# Biaxial strain in the (001) plane and the band gap of SrTiO3 (cubic perovskite)

The task is to find the biaxial strain in the (001) plane that brings the band gap of SrTiO3 (cubic perovskite) to 1.654 eV. A deviation of up to 0.008 eV is accepted. We use PBEsol in CP2K. We can compute results at 0, +1, +2 and +3 %, and at no other setting.

First, a run at 0 %. It gives 1.767 eV. The search started from an extreme setting. That run gave a value that was too high. All remaining settings therefore lie on one side. The next choice was +1 %, which gave 1.715 eV. By a linear estimate from the last two runs, the target lies near +2.2 %. The closest setting is +2 %. Its result is 1.670 eV. The last step went the right way but not far enough. So the next run is at +3 %, further on. It gives 1.630 eV. Between the neighbouring settings +2 % and +3 %, the result passes the target of 1.654 eV. Neither result is within the tolerance. The closest value is 1.670 eV, from +2 %. A straight line between the two points meets the target at about +2.4 %.